Finding the right formation energy among crystals of space group P2/m that contain sulfur

Which of 11 crystals of space group P2/m that contain sulfur has a formation energy of -0.9569 eV/atom, within 0.0500 eV/atom? We calculate the formation energy with MACE-MPA-0+D3(BJ) in MACE, one candidate at a time. The table below lists the mean nearest-neighbour distance for every candidate, taken from earlier calculations.

```
candidate	mean nearest-neighbour distance (Å)
ZrSnS4	2.569
TiPtS4	2.406
As4Te4SeS	2.777
HfSnSe2S2	2.599
Bi4Te3S3	2.875
ZrHfS4	2.540
PtSnS4	2.435
Bi2SeS2	2.804
Bi4TeSe2S3	2.832
Sb4Te3S3	2.776
ZrHf2SnS8	2.553
```

Among crystals of space group P2/m that contain sulfur, a larger mean nearest-neighbour distance mostly goes with a higher formation energy, according to earlier results. That helps us pick the next candidate.

First candidate: ZrHf2SnS8. Its formation energy is -1.3712 eV/atom. That is too low. So next we pick a crystal with a larger mean nearest-neighbour distance: Sb4Te3S3, at 2.776 Å. It gives -0.2154 eV/atom. A straight line through the last two results puts the target at a mean nearest-neighbour distance of about 2.633 Å. Of the crystals left, HfSnSe2S2 comes nearest, at 2.599 Å. It gives -0.9521 eV/atom. The search is over after three runs: this crystal is the one we were looking for.